The question is at which biaxial strain in the (0001) plane the mean nearest-neighbour distance of AlGa4InP6 (R3) reaches 2.388 Å, within 0.002 Å. I answered it with calculations using PBEsol in the unnamed code. Runs were only possible at -2, -1, 0, +1 and +2 %, so the answer is limited to those points.

At 0 %, the first calculation comes out at 2.370 Å.
The value so far is too low. Since stretching a crystal usually moves its atoms apart, the next setting to try is +1 %, which gave 2.380 Å.
From a linear estimate through the last two runs, the target should be near +1.8 %. The closest available setting, +2 %, gives 2.389 Å.
That matches 2.388 Å within tolerance, so the search is done.